## TiFeO3 (R3c): choosing the strain along [0001] under uniaxial stress to obtain a given volume per atom

We seek the strain along [0001] under uniaxial stress at which TiFeO3 (R3c) attains a volume per atom of 10.87 Å³, within 0.01 Å³, using PET-OMat-S calculations in UPET. Calculations are, however, available only at 0, +0.8, +1.6 and +2.4 %, so the answer must be drawn from these settings alone.

The first run, at +1.6 %, gives 10.95 Å³. It is known that stretching a crystal usually gives it more volume. As the result obtained so far is too high, the search moves accordingly to 0 %, where the value is 10.87 Å³. With the target met to within the tolerance, nothing further is required.